Which biaxial strain in the (001) plane gives CdGe2SnO7 (C2) a band gap of 2.65 eV, within 0.01 eV? This is determined with r2SCAN in VASP. No settings other than -2.4, -1.6, -0.8 and 0 % are available for runs.

Starting at 0 % gives 2.56 eV. The result of the first run, made at an end of the range, is too low. Only settings on one side are left, and −0.8 % comes next, giving 2.59 eV. By a straight line through the last two runs, the target lies near −2.40 %. At −2.4 %, the nearest available setting, the result is 2.65 eV. This meets the target within the tolerance. The search ends after three runs.

The runs, in the order in which they were carried out, are as follows.

```json
[
  {"strain (%)": 0, "band gap (eV)": 2.56},
  {"strain (%)": -0.8, "band gap (eV)": 2.59},
  {"strain (%)": -2.4, "band gap (eV)": 2.65}
]
```